A sequence of runs with MACE-MPA-0 in MACE is carried out to identify the share of Be replaced by Mg at which the mean nearest-neighbour distance of BeO (wurtzite) equals 1.759 Å within 0.020 Å. The settings considered here are restricted to 0, 25, 50, 75 and 100 %.

A first calculation at 25 % gives 1.690 Å.

As the value lies below the target and one run alone does not indicate the trend, 75 % is tried next, giving 1.826 Å.

From a straight line through the two most recent results, the target is expected at about 50 %. The run is made at 50 %, the nearest available setting, and gives 1.750 Å.

The target is thus reached within the tolerance, and the search was completed after three runs.